Tuning the volume per atom of ZrMoS4 (Cmmm) by pressure

This section determines the pressure for which ZrMoS4 (Cmmm) has a volume per atom of 20.07 Å³, with a tolerance of 0.03 Å³. The calculations were done with VASP 6.6.1 at the PBEsol level. Runs are limited to 0, 1, 2 and 3 GPa.

A first calculation at 0 GPa yields 20.28 Å³. The last value is too high. Because pressure lowers the volume per atom, the search moves to 2 GPa. The result there is 19.91 Å³. A linear estimate from the last two points puts the target near 1.1 GPa. The run at 1 GPa, the closest available setting, gives 20.09 Å³. The target is reached at 1 GPa (20.09 Å³), after three runs.

All runs are summarised below in the order of execution.

```
pressure (GPa)  volume per atom (Å³)
0                              20.28
2                              19.91
1                              20.09
```